The goal is a maximum zone-centre phonon frequency without LO shift of 1145 cm⁻¹, with a tolerance of 40 cm⁻¹, among 11 crystals of space group P3m1. We work through them one by one with PBEsol calculations in Quantum ESPRESSO. We can start from what earlier calculations tell us, namely the mean nearest-neighbour distance of each candidate:

| candidate | mean nearest-neighbour distance (Å) |
|---|---|
| BaGaSnH | 2.205 |
| InAgSe2 | 2.576 |
| ZnCdSe2 | 2.492 |
| HgCdSe2 | 2.645 |
| GaAlAs2 | 2.453 |
| CsHfTlF6 | 2.200 |
| ZnBeTe2 | 2.486 |
| TaNbSi | 2.537 |
| Mg2TeS | 2.532 |
| B4PN3 | 1.607 |
| HfMoSi | 2.528 |

We can lean on what is known for crystals of space group P3m1. There, those with a larger mean nearest-neighbour distance have mostly shown a lower maximum zone-centre phonon frequency without LO shift, and this guides the choice.

1. For the first run we take GaAlAs2 and get 356 cm⁻¹.
2. Too low. We go to a smaller mean nearest-neighbour distance and take B4PN3, whose mean nearest-neighbour distance is 1.607 Å. That gives 1123 cm⁻¹.

This is close enough to the target of 1145 cm⁻¹, so the search can stop with this crystal.